CoF2 (P4_2/mnm): reaching a target mean nearest-neighbour distance by varying the biaxial strain in the (001) plane

The task is to find the biaxial strain in the (001) plane at which CoF2 (P4_2/mnm) has a mean nearest-neighbour distance of 2.0396 Å. A deviation of 0.0040 Å is allowed. Each run uses PET-OMat-S in UPET 0.3.1. The calculations can be done only at -3.6, -2.4, -1.2 and 0 %.

At -3.6 %, the first run gives 1.9906 Å. Our value is too low. It is known that stretching a crystal usually moves its atoms apart. This points to -1.2 % as the next setting. With -1.2 %, the value is 2.0301 Å.

The direction was right, but the step was too small. The next run is at 0 %. The result is 2.0513 Å. No setting meets the tolerance. The neighbouring settings -1.2 % and 0 % bracket the target of 2.0396 Å. The closest result comes from -1.2 % and is 2.0301 Å. A straight line between the two results gives about -0.7 % for the target.

Here are all of these runs in one table. The first row is the earliest run.

```
strain (%)  mean nearest-neighbour distance (Å)
-3.6                                     1.9906
-1.2                                     2.0301
0                                        2.0513
```